The maximum atomic spin moment of MnFeNi2 (Pmmm) should reach 2.756 μB, within 0.008 μB. The biaxial strain in the (001) plane needed for this is found by PBEsol calculations in VASP. Results can be obtained for -2, -1, 0, +1 and +2 %, but not for intermediate or other settings.

A first run at +2 % gives 2.926 μB. With the value of the first run too high at the extreme setting, the search can proceed in one direction only. It continues with 0 %, giving 2.843 μB.

Fitting a straight line to the last two runs puts the target near -2.1 %. At -2 %, the nearest available setting, the result is 2.757 μB. This is within tolerance of the target, 2.756 μB, and the search ends after three runs.